For Nb3WO8 (P2/m), we look for the pressure that brings the density to 7.426 g/cm³, within 0.080 g/cm³. Each setting is calculated with PBE, using VASP 6.6.1. The calculations are limited to 0, 5, 10 and 20 GPa, and no other settings are possible.

The first run, at 0 GPa, gives 6.923 g/cm³. So far the result is too low. From physics we know that pressure raises the density. Following that, the next run is at 5 GPa, which gives 7.058 g/cm³. The linear estimate from the last two runs is about 18.6 GPa. The nearest setting that can be used is 20 GPa. It gives 7.586 g/cm³. The target lies between the results at 5 GPa and 20 GPa, so the next run is at 10 GPa, between them. It gives 7.187 g/cm³. No available setting meets the tolerance. The target 7.426 g/cm³ falls between the results of the neighbouring settings 10 GPa and 20 GPa. Of these, 20 GPa comes closest, at 7.586 g/cm³. Drawing a straight line between the two results, the target would be reached at about 16.0 GPa.